Consider Cr (bcc). Calculations with PBEsol in VASP 6.6.1 are used to find the pressure at which its Fermi velocity equals 5.41 ×10⁵ m/s, to within 0.01 ×10⁵ m/s. Runs are available only at 0, 2, 4, 6 and 8 GPa, and no intermediate settings may be used.

Starting at 0 GPa, we find 5.37 ×10⁵ m/s. With the first setting taken from one end of the range, the value it gives is too low, and so the search can only continue in one direction. Moving on to 4 GPa, we obtain 5.46 ×10⁵ m/s. A linear estimate from the last two points puts the target at roughly 1.8 GPa, so the next run is at 2 GPa, the nearest setting we can use. It yields 5.41 ×10⁵ m/s. Since this is close enough to the target of 5.41 ×10⁵ m/s, no further runs are needed.